Which of these 8 crystals of space group Pm has a net spin moment per atom of 0.19 μB, within 0.04 μB? I calculated the net spin moment per atom with PBEsol in SIESTA 5.4.2, one candidate at a time. For each candidate, the volume per atom from earlier calculations is as follows.

```
candidate    volume per atom (Å³)
HfTi2VO8                    16.41
V3In3As8                    23.89
Co2Pd5Pt                    13.74
CoNi3Ag2Sn2                 14.31
VNi2PtSi4                   13.65
FeCo2Pd5                    13.33
MnCo2Pd5                    13.54
V2NiPt3Si2                  13.66
```

Among crystals of space group Pm, a larger volume per atom has mostly gone with a smaller net spin moment per atom in earlier results, so I let that guide which candidate to try.

The first candidate is Co2Pd5Pt, and its net spin moment per atom comes out as 0.73 μB. Too high. I moved to CoNi3Ag2Sn2, whose volume per atom is larger at 14.31 Å³, and got 0.20 μB. This crystal is the match, and the search is finished after two runs.